**Thickness of a film with (10-10) faces as a control parameter for the surface energy of Al (hcp)**

Calculations with revPBE in Quantum ESPRESSO are used to locate the thickness of a film with (10-10) faces at which Al (hcp) has a surface energy of 0.79 J/m², within 0.01 J/m². Calculations are available only at 4.9, 7.4, 9.9 and 12.4 Å.

A first calculation at 7.4 Å yields 0.75 J/m².

The result lies below the target. To find out which way to move, a second run is made at 12.4 Å, giving 0.79 J/m².

This satisfies the tolerance around the target 0.79 J/m², and the search concludes after two runs.